Which of 12 crystals of space group P4/nmm has a transverse speed of sound of 2.613 km/s, within 0.060 km/s? We calculate the transverse speed of sound with PET-OMat-S in UPET 0.3.1, one candidate at a time.

The mean atomic mass is already known for each candidate. The table lists it.

```
candidate   mean atomic mass (u)
LaAuSb2                   144.85
CaFeSbF                    59.17
KNaTe                      63.23
MgZnO2                     30.42
CaClF                      31.51
YMnGa                      71.19
MgAgSb                     84.64
Ag2AuPdSn2                126.09
NaScInHg                   95.84
NaCuS                      39.53
TaNbN                      95.95
TiMn2Co4Sb                 64.40
```

Among crystals of space group P4/nmm, earlier results link mean atomic mass and transverse speed of sound: those with a higher mean atomic mass mostly have a lower transverse speed of sound. This helps us pick.

For MgAgSb, the first candidate, the transverse speed of sound is 1.603 km/s.

Since the result is too low, we choose a crystal with a lower mean atomic mass. This is CaClF, at 31.51 u. Its result is 2.827 km/s.

A straight line through the last two results puts the target at a mean atomic mass of about 40.80 u. Of the remaining candidates, NaCuS comes nearest (39.53 u). It gives 2.583 km/s.

So the search ends with this crystal, close enough to 2.613 km/s.